Problem: 14 crystals that contain gallium are candidates for a band gap of 0.384 eV, within 0.050 eV. We calculate them one by one with rSCAN in VASP 6.6.1. A separate method, r2SCAN, was used to relax the structures first.

For each candidate, the mean atomic mass is given:

| candidate | mean atomic mass (u) |
|---|---|
| YSc4GaN6 (Cm) | 35.2 |
| GaIn4BSb6 (Cm) | 105.9 |
| AlGa3Sb4 (P3m1) | 90.4 |
| Ga2BAs2P (Imm2) | 55.2 |
| ScGaSiGeO7 (P1) | 29.8 |
| Ga2SbAs (P3m1) | 84.0 |
| Cr4AlGa (P4/mmm) | 50.8 |
| GaIn3Sb3P (Amm2) | 101.3 |
| GaAuIN (R3m) | 101.9 |
| Al2Ga2InN5 (R3m) | 37.8 |
| GaCuHg2S4 (Ama2) | 82.8 |
| Ga2In3As3P2 (R3m) | 77.1 |
| Al2Ga3Sb4As (Imm2) | 82.5 |
| ScAl2GaSb4 (Cm) | 82.0 |

Use the trend found earlier for crystals that contain gallium: a higher mean atomic mass mostly means a smaller band gap.

The first candidate is Ga2BAs2P, with a band gap of 0.586 eV.

Since the value is too high, Ga2In3As3P2 follows, its mean atomic mass being higher at 77.1 u. It yields 0.461 eV.

The last two results, on a straight line, meet the target at a mean atomic mass of about 90.6 u. Nearest among those left: AlGa3Sb4, 90.4 u, giving 0.409 eV.

The search ends here: this crystal is the one sought, after three runs.